Search over shear strain ε_xz for a chosen energy above the undeformed crystal of WS2 (P6_3/mmc)

Which shear strain ε_xz brings the energy above the undeformed crystal of WS2 (P6_3/mmc) to 0.8 meV/atom, give or take 0.1 meV/atom? The answer comes from PBE+D3(BJ) calculations in the unnamed plane-wave code. The data set covers +0.33, +0.67, +1, +1.33, +1.67 and +2 % and no intermediate settings.

First, at +0.33 %: 0.1 meV/atom. So far the result is too low, and the energy rises as the crystal is deformed further. This points to +1 % as the next setting. It gives 0.5 meV/atom. That step moved in the right direction without reaching the target. A run at +1.67 %, further on, gives 1.3 meV/atom. Between +1 % and +1.67 % the value passes the target. A run at +1.33 %, in that range, gives 0.8 meV/atom. Since this lies within the tolerance of the target, no further runs are needed.